Finding the pressure that gives BaTiO3 (cubic perovskite) the desired lattice parameter a

Calculations with PBEsol in GPAW were used to determine at which pressure the lattice parameter a of BaTiO3 (cubic perovskite) comes to 3.9707 Å, within 0.0020 Å. Runs are available at 0, 1.5, 3 and 4.5 GPa and at no other settings, which means the setting in question can only be one of these.

The search begins at 0 GPa, where the result is 3.9821 Å. It is known that pressure usually shortens the lattice parameters. With the current value too high, this pointed the search toward 1.5 GPa, and the run there gave 3.9713 Å. This satisfies the tolerance, and the search is complete.